Calculations with r2SCAN in VASP 6.6.1 were used to find at which biaxial strain in the (10-10) plane the in-plane stress of TaMoN2 (P6_3/mmc) came to -12.4 GPa, within 1.0 GPa. The calculations could be set up only at the following settings: -1.5, -0.75, +0.75 and +1.5 %.

A first run was made at -0.75 %, giving -6.2 GPa.

The value so far was too high. Since more stretching needs more tensile stress, the next run used -1.5 %, which gave -12.7 GPa. The result matched the target of -12.4 GPa within the tolerance, and no further runs were made.